I looked for the pressure at which the lattice parameter a of Lu2ScAlO6 (I4/m) comes to 5.268 Å, within 0.008 Å, using PBEsol in GPAW 26.7.0. The setup allows runs at 0, 4, 8 and 16 GPa and at no other settings.

Run one, at 0 GPa: 5.354 Å. The value so far is too high. Since pressure usually shortens the lattice parameters, the next run was 4 GPa, which gave 5.308 Å. A linear estimate through the last two runs gives about 7.5 GPa. 8 GPa is the nearest setting there, with 5.267 Å. That is close enough to 5.268 Å, so no further runs are needed.